### Searching crystals that contain sulfur for a given band gap

The question is which of 13 crystals that contain sulfur has a band gap of 2.282 eV, within 0.200 eV. The band gap is calculated with DD-RSH-CAM in VASP, for one candidate at a time. The geometry of each crystal was relaxed beforehand, using r2SCAN+D3(BJ). The following table gives the mean atomic mass of every candidate. This property is known in advance.

\begin{tabular}{lr}
\hline
candidate & mean atomic mass (u) \\
\hline
In4SeS3 (P1) & 79.30 \\
SnS2 (P6\_3mc) & 60.94 \\
In4Se3S (P1) & 91.03 \\
Bi4Te4SeS (P2/m) & 145.74 \\
PtSn3S8 (P-3m1) & 67.31 \\
BeS (P-3m1) & 20.54 \\
WS2 (P6\_3/mmc) & 82.65 \\
CSO (R3m) & 20.02 \\
PH2C8SF3 (P-1) & 14.54 \\
Pt3SnS8 (P-3m1) & 80.04 \\
H5C9SClO (P-1) & 11.57 \\
PtSnS4 (P2/m) & 73.67 \\
SnS2 (CdI2 type) & 60.94 \\
\hline
\end{tabular}

Earlier work on crystals that contain sulfur gives a rule. A higher mean atomic mass mostly means a smaller band gap. The search follows this rule. The first calculation is for In4SeS3. Its band gap is 1.927 eV. The result is too low. The next candidate is PtSnS4, with a lower mean atomic mass of 73.67 u. It gives 1.751 eV. The result for PtSnS4 goes the wrong way. The mean atomic mass is therefore not the only factor. The search continues. With the value below the target, SnS2 (P6_3mc) is chosen for its lower mean atomic mass of 60.94 u. It yields 2.364 eV. So this crystal meets the target of 2.282 eV. The search stops.